# Dependence of the density of GaSe (P6_3/mmc) on the strain along [1-100] under uniaxial stress and search for a target value

The strain along [1-100] under uniaxial stress at which the density of GaSe (P6_3/mmc) reaches 5.052 g/cm³, within 0.004 g/cm³, is determined from calculations with PET-OMat-S+D3(BJ) in UPET. Runs can be carried out at -1.5, -0.75, 0, +0.75 and +1.5 % and at no other settings.

Starting at 0 %, the calculation yields 5.029 g/cm³. The last value was found to be too low. This points to the side of -0.75 %, because stretching a crystal usually lowers its density, and a value of 5.050 g/cm³ was obtained with that setting. The target value, 5.052 g/cm³, is thus reached within the tolerance, and the search was stopped.